To find which of 12 crystals of space group I-4m2 comes within 20.00 cm⁻¹ of a maximum zone-centre phonon frequency without LO shift of 314.34 cm⁻¹, I ran SevenNet-0 in SevenNet 0.13.0 for one candidate at a time. The volume per atom for each candidate, from earlier calculations:

```
candidate   volume per atom (Å³)
SrMnAuAs2                 22.471
Zn3Se2S                   22.456
GeBi2Te4                  34.480
Si4Ge5Sn                  23.174
GaIn4As2P3                26.438
ZrVNiSi2                  14.796
Si4Ge5Pb                  24.107
LiBeAgS2                  15.614
HfSi2SnO8                 11.063
Zn4CdO5                   13.245
GaIn2P3                   24.432
HfVO4                     12.832
```

Among crystals of space group I-4m2, a larger volume per atom has mostly gone with a lower maximum zone-centre phonon frequency without LO shift in earlier results. That guided the choice here.

1. Zn4CdO5 comes first. The calculation gives 502.30 cm⁻¹.
2. That is too high, so the next candidate has a larger volume per atom: LiBeAgS2, at 15.614 Å³. It gives 584.76 cm⁻¹.
3. Contrary to expectation from volume per atom, the result for LiBeAgS2 lies further from the target. The search continues with another candidate. Since the value is too high, the next choice is Si4Ge5Sn, whose volume per atom is larger at 23.174 Å³. The result is 337.87 cm⁻¹.
4. A straight line through the last two results puts the target at a volume per atom of about 23.895 Å³. Of those left, Si4Ge5Pb comes nearest (24.107 Å³), and it gives 342.78 cm⁻¹.
5. Against the rule of thumb, Si4Ge5Pb moved the value away from the target. The volume per atom evidently does not decide alone. I continued from there. Since the value is too high, the next choice is GaIn2P3, whose volume per atom is larger at 24.432 Å³. The result is 324.40 cm⁻¹.

So this crystal is the one that was wanted, and no further candidates need to be checked.